Calculations with UPET at the PET-OMat-S level are employed to determine the biaxial strain in the (001) plane at which the density of Zr3HfO8 (P-4m2) equals 6.936 g/cm³ within 0.008 g/cm³. Calculations are available only at 0, +0.5, +1 and +1.5 %, so the answer has to be drawn from these settings.

Starting at 0 %, one obtains 6.994 g/cm³. The result so far was too high, and since stretching a crystal usually lowers its density, the next run used +0.5 %, which gave 6.939 g/cm³. This lies within the tolerance, and the search ended there.